Using PBEsol in VASP, we look for the pressure at which the lattice parameter a of Al2AsP (R3m) equals 3.858 Å to within 0.010 Å. Keep in mind that calculations can be run only at 0, 2, 4 and 8 GPa, so the answer has to be one of these settings.

The first run, at 0 GPa, gives 3.942 Å. The result so far is too high, and pressure usually shortens the lattice parameters. On that basis the search continues with 2 GPa, which returns 3.910 Å. A linear estimate from the last two runs puts the target near 5.2 GPa. We run at 4 GPa, the closest setting available, and get 3.882 Å. Still short of the target, though the direction is right. A run at 8 GPa gives 3.832 Å. Settings 4 GPa and 8 GPa bracket the target of 3.858 Å, but neither result lies within the tolerance, and there is no available setting between them. The best we can report is 4 GPa, which gave 3.882 Å. Linear interpolation between the two places the target at about 5.9 GPa.